Locating the biaxial strain in the (001) plane at which HfNiGe (half-Heusler) reaches a target mean nearest-neighbour distance

For HfNiGe (half-Heusler), we vary the biaxial strain in the (001) plane until the mean nearest-neighbour distance matches 2.559 Å within 0.002 Å. All runs use PBE in CP2K. The available settings are limited to -2, -1, 0, +1 and +2 %.

The search begins at 0 %, which gives 2.538 Å. We know that stretching a crystal usually moves its atoms apart. As the present value is too low, the search continues with +1 % and obtains 2.549 Å.

A linear estimate from the last two runs places the target near +1.9 %. We run the closest available setting, +2 %, and obtain 2.560 Å. The result meets the target of 2.559 Å within the tolerance, so the search stops after three runs.